# Search for the strain along [110] under uniaxial stress that gives Al2GaInSb4 (P-4m2) a target volume per atom

The question is at which strain along [110] under uniaxial stress the volume per atom of Al2GaInSb4 (P-4m2) reaches 31.87 Å³, within 0.02 Å³. Calculations with PBE in VASP answer it. The set of accessible settings is limited to -2, -1, 0, +1 and +2 %.

The first setting is 0 %. It yields 31.63 Å³.

Status: the value is too low. Known relation: stretching a crystal usually gives it more volume. Next setting: +1 %. Result: 31.74 Å³.

By a straight line through the last two points, the target lies near +2.2 %. +2 % is the nearest setting available. It yields 31.86 Å³.

The target of 31.87 Å³ is met within the tolerance. The search stops here.